Finding the share of N replaced by P that gives ZnCN2 (I-42d) a chosen volume per atom

The question is which share of N replaced by P brings the volume per atom of ZnCN2 (I-42d) to 20.495 Å³, within 0.500 Å³. Calculations with r2SCAN in VASP answer it. Runs are possible only at 0, 12.5, 50, 75 and 100 %.

The search starts at 0 %. The result is 13.063 Å³. The first setting lay at the edge of the range. The resulting value was too low. The search could only continue in one direction. It continued with 50 %. The value there is 17.988 Å³. The linear estimate from the last two runs is about 75 %. The closest setting on offer is 75 %. The result is 20.409 Å³. This meets the target of 20.495 Å³ within the tolerance. The search stops after three runs.